At which pressure does the volume per atom of Al2InF9 (P4/mmm) reach 13.61 Å³, within 0.03 Å³? This is answered with PBEsol calculations in Quantum ESPRESSO. The available settings are limited to 0, 1.5, 3 and 6 GPa.

At 0 GPa the result is 13.96 Å³. The result so far is too high, and pressure lowers the volume per atom. This points to 3 GPa, which gives 13.61 Å³. This meets the target of 13.61 Å³ within tolerance, so no further runs are needed.